Our goal was a density of 5.009 g/cm³, within 0.005 g/cm³, for Al2GaInO6 (Cm). The question was which biaxial strain in the (001) plane gave this, and we found out by calculation with PBE in VASP. We could only run calculations at -0.5, 0, +0.5 and +1 %, so we limited the search to these settings.

At 0 %, the first calculation gave 4.975 g/cm³. At this point the value was too low. We knew that stretching a crystal usually lowers its density, so we chose -0.5 % as the next setting, on the side that this pointed to. It gave 5.008 g/cm³. That result fell within the tolerance of the target, and we ended the search after two runs.